At which biaxial strain in the (001) plane does the minimum direct gap of MgO (rock salt) come to 7.50 eV, within 0.02 eV? Calculations with G0W0@LDA, run in ABINIT, are used to settle this. The structures used here were relaxed beforehand with PBE, a separate method from the one used for the properties. Runs are possible only at the following settings: -2.4, -1.6, -0.8 and 0 %.

At −1.6 %, the starting point, the result is 7.40 eV.

As the result is too low and the direction of change is not yet known, the workflow tries −2.4 % next and obtains 7.50 eV. With this, the target of 7.50 eV is met within the tolerance, and no further runs are needed.